Among 12 crystals of three elements, we look for one with a mean nearest-neighbour distance of 2.84 Å, within 0.04 Å. Each candidate is calculated in turn, using PBEsol in SIESTA. The candidates and their known mean atomic masses are as follows.

<table>
<tr><th>candidate</th><th>structure</th><th>mean atomic mass (u)</th></tr>
<tr><td>Zr3HfS8</td><td>Cmmm</td><td>59.05</td></tr>
<tr><td>CaCoO2</td><td>P4/mmm</td><td>32.75</td></tr>
<tr><td>ZnSnN2</td><td>F-43m</td><td>53.03</td></tr>
<tr><td>LiSbS3</td><td>R3c</td><td>44.98</td></tr>
<tr><td>KCoF3</td><td>P4/mmm</td><td>31.01</td></tr>
<tr><td>NaGaSe2</td><td>I4/mcm</td><td>62.66</td></tr>
<tr><td>NiCuSn2</td><td>P-3m1</td><td>89.91</td></tr>
<tr><td>BaCu2O2</td><td>I4_1/amd</td><td>59.28</td></tr>
<tr><td>CaPd2As2</td><td>I4/mmm</td><td>80.55</td></tr>
<tr><td>AgInTe2</td><td>P4/mmm</td><td>119.47</td></tr>
<tr><td>SrMgSi</td><td>P4/nmm</td><td>46.67</td></tr>
<tr><td>InCu6Sn</td><td>P4/mmm</td><td>76.85</td></tr>
</table>

We choose with a rule drawn from earlier results for crystals of three elements: a higher mean atomic mass mostly means a larger mean nearest-neighbour distance.

The search begins with SrMgSi, which gives 2.96 Å. The value exceeds the target, so we turn to a crystal with a lower mean atomic mass. For CaCoO2, at 32.75 u, the result is 2.03 Å. A linear estimate based on the last two results suggests a mean atomic mass of about 44.87 u. We therefore calculate LiSbS3, whose mean atomic mass of 44.98 u is the nearest remaining, and find 2.51 Å. It is worth recording where this search finishes. The bounds on the mean atomic mass are 44.98 u and 46.67 u, fixed by the results so far and by the guiding rule, and no untried crystal falls between them. The best we managed was 2.96 Å, for SrMgSi, after three runs in total.